Which biaxial strain in the (001) plane gives TaNb3As2P2 (Cm) a density of 8.272 g/cm³, within 0.010 g/cm³? This is found by calculation, with r2SCAN in VASP 6.6.1. No setting other than 0, +0.75, +1.5 and +2.25 % can be run.

Starting at 0 %, the value comes out at 8.346 g/cm³. The value so far is too high. Since stretching a crystal usually lowers its density, the next setting is +1.5 %, on the side this points to. It gives 8.201 g/cm³. Drawing a straight line through the last two results puts the target near +0.77 %. At +0.75 %, the nearest available, the value is 8.276 g/cm³. +0.75 % is the answer, with 8.276 g/cm³. In total the search used three runs.